To find the share of S replaced by I at which the maximum gap near the Fermi level of MoS2 (sheet) comes to 1.443 eV within 0.030 eV, we ran r2SCAN calculations in VASP 6.6.1. Only the settings 0, 4.17, 7.14 and 12.5 % were available for the runs.

Starting at 0 %, we obtained 1.694 eV.
After the first run at the end of the range gave too high a value, the only settings left were on one side of it. We ran 4.17 % next. The result was 1.459 eV.
It lay within the tolerance, and the search stopped there.